Our question: at what pressure does the lattice parameter c of VW4N5 (I4/m) reach 4.2525 Å, within 0.0007 Å? We answer it with MACE-MPA-0 calculations in MACE 0.3.16. Runs are possible at 0, 1.5, 3 and 4.5 GPa, and at no other setting.

Our starting point is 0 GPa. There the value is 4.2578 Å.
So far the value is too high. Since pressure usually shortens the lattice parameters, the search moves to 3 GPa. That run gives 4.2478 Å.
From a straight line through the last two results, we expect the target near 1.6 GPa. The nearest setting on offer is 1.5 GPa. There we get 4.2528 Å.
The result lies within the tolerance. The search is over after three runs.